The target is a volume per atom of 31.985 Å³, within 0.500 Å³, and the candidates are 8 crystals that contain sulfur. Calculations with PBEsol in VASP 6.6.1 are run for one of them at a time.

We already know the mean atomic mass of all candidates, as follows.

```
candidate          mean atomic mass (u)
Cd4Te3S (Cm)                        108
Mg2SO (P4/mmm)                       24
Sr2HfSnS6 (P-3m1)                    66
Ge2SeS (Pmm2)                        64
HfTi7S8 (P-6m2)                      48
Be6TeS5 (Cm)                         28
Mg5Te2Se2S (Imm2)                    57
HfS2 (Pca2_1)                        81
```

Among crystals that contain sulfur, a higher mean atomic mass has mostly gone with a larger volume per atom in earlier results. We use this to decide which candidate to try.

First we calculate Sr2HfSnS6 and obtain 23.699 Å³. Since the value is too low, we pick a candidate with a higher mean atomic mass. That is Cd4Te3S, at 108 u, which yields 31.681 Å³. That settles it: Cd4Te3S, at 31.681 Å³, meets the target after two runs.